## Density of Zr2SiSnO8 (I-4m2) as a function of biaxial strain in the (001) plane

Search for the biaxial strain in the (001) plane that brings the density of Zr2SiSnO8 (I-4m2) to 5.18 g/cm³, within 0.01 g/cm³. The values are calculated with CHGNet 0.3.0+D3(BJ) in the chgnet package. The calculations can be done at -1, 0, +1 and +2 % and at no other setting.

The search begins at 0 %, with a result of 5.12 g/cm³. Because stretching a crystal usually lowers its density and the current value is too low, the next setting to try is -1 %. This yields 5.18 g/cm³. The target was 5.18 g/cm³. This result is within the tolerance, so the search ends.